What we set out to find was the strain along the line at right angles to a shortest lattice vector under uniaxial stress that brought the minimum direct gap of HfS2 (single layer) to 1.945 eV within 0.010 eV, using PBE calculations in CP2K 2026.2. Only the settings 0, +0.75, +1.5 and +3 % are admissible for the calculations.

The first run, at +1.5 %, gave 2.060 eV.

That was too high, and from one run we could not tell which way to move, so we ran a second one at +3 %. It gave 1.950 eV.

So we had hit the target within the tolerance and stopped.